For MgGeN2 (P3m1), the aim is a band gap of 0.40 eV within 0.03 eV. The biaxial strain in the (0001) plane is varied, and each setting is calculated with PBEsol in Quantum ESPRESSO. The available settings for this search are -3, -1.5, 0 and +3 %, so the answer has to be taken from these alone.

The first run, at 0 %, gives 0.24 eV. That result is too low. To see which direction raises it, a second run is made at -1.5 %, giving 0.38 eV. The result is close enough to the target of 0.40 eV, and the search stops after two runs.